Screening crystals that contain indium for a target minimum direct gap

We sought, among 14 crystals that contain indium, a crystal with a minimum direct gap of 1.18 eV to within 0.20 eV. Candidates were calculated one after another with mBJ using VASP. The structures entering these calculations had been optimized with PBE.

The mean atomic mass of each candidate is already known and is listed below.

| candidate | mean atomic mass (u) |
|---|---|
| ScInO3 (C2/m) | 41.6 |
| LuInO3 (C2/m) | 67.6 |
| LiInPt2F8 (I422) | 55.3 |
| AlIn2AsN4 (I-42m) | 48.4 |
| Al3InO6 (Cm) | 29.2 |
| InBO3 (R-3c) | 34.7 |
| YGaInN3 (I4mm) | 52.6 |
| Al2GaIn2Sb5 (Cm) | 96.2 |
| AlGaInSb3 (Cm) | 96.1 |
| In2Ge2O7 (C2/m) | 44.3 |
| InCuTeS (I2_12_12_1) | 84.5 |
| In4SbAsP2 (Cm) | 89.7 |
| GaIn2BiSe6 (R3) | 98.2 |
| Al2GaInS6 (R3) | 43.1 |

Earlier results for crystals that contain indium show that those with a higher mean atomic mass mostly have a smaller minimum direct gap. This trend was used to guide the choice among the candidates.

1. For Al2GaIn2Sb5, the first candidate, the calculation yields 0.77 eV.
2. As the result falls short of the target, we turned to a crystal with a lower mean atomic mass, namely In4SbAsP2 (89.7 u), which yields 0.30 eV.
3. The outcome for In4SbAsP2 does not follow the rule of thumb, suggesting that the mean atomic mass accounts for only part of the variation. Since the result is too low, InCuTeS, whose mean atomic mass is lower at 84.5 u, was calculated next, giving 0.41 eV.
4. Fitting a straight line to the last two points, the target corresponds to a mean atomic mass near 48.1 u. AlIn2AsN4, at 48.4 u, is the nearest candidate left and yields 1.26 eV.

As this value matches the target within the tolerance, the search ends with this crystal, after four runs in total.